# Finding the share of Zn replaced by Cd that gives HgZnTe2 (Cm) a target lattice parameter b

At what share of Zn replaced by Cd does the lattice parameter b of HgZnTe2 (Cm) come to 14.11 Å, within 0.02 Å? To find out, we ran MACE-MPA-0 calculations in MACE 0.3.16 at several settings. The settings open to us are 0, 33.3, 66.7 and 100 %, and no runs are possible in between.

The search begins at 66.7 %, where the value is 13.93 Å. This is too low, and a single run does not tell us which way to go, so a second run is made at 33.3 %. It gives 13.77 Å. That was the wrong direction. Going back to the other side, at 100 %, gives 14.10 Å. This lies within the tolerance of the target, so the search ends here, after three runs.